Aim: among 8 crystals that contain bismuth, find one with a volume per atom of 27.4 Å³, within 0.3 Å³. Candidates are calculated one by one with r2SCAN+rVV10 in VASP. Known mean atomic mass of the candidates:

```
candidate          mean atomic mass (u)
GeBi4Te7 (P-3m1)                  150.1
Bi2Se3 (Pnma)                     131.0
BiIO (P4/nmm)                     117.3
AgBi2 (R-3m)                      175.3
Ni2Bi2Se3S3 (R3)                   86.8
ScAl2BiO6 (I-42m)                  40.4
ScBiTeSe2 (R3m)                   107.9
Sc3BBi (Pm-3m)                     70.9
```

Among crystals that contain bismuth, those whose mean atomic mass is higher have mostly shown a larger volume per atom in earlier results. The search uses this as a guide. Ni2Bi2Se3S3 comes first. Its volume per atom is 21.9 Å³. To go up, the next choice is BiIO, whose mean atomic mass of 117.3 u is higher. It gives 24.6 Å³. A straight line through the two latest results reaches the target at a mean atomic mass of about 148.9 u. Next is GeBi4Te7, the closest left at 150.1 u, giving 33.6 Å³. A straight line through the last two results puts the target at a mean atomic mass of about 127.5 u. Of those left, Bi2Se3 comes nearest (131.0 u) and gives 28.4 Å³. Outcome: none. By the search rule and the results so far, the mean atomic mass should lie between 117.3 u and 131.0 u. No remaining candidate has a mean atomic mass in that interval. The nearest value came from Bi2Se3 (28.4 Å³).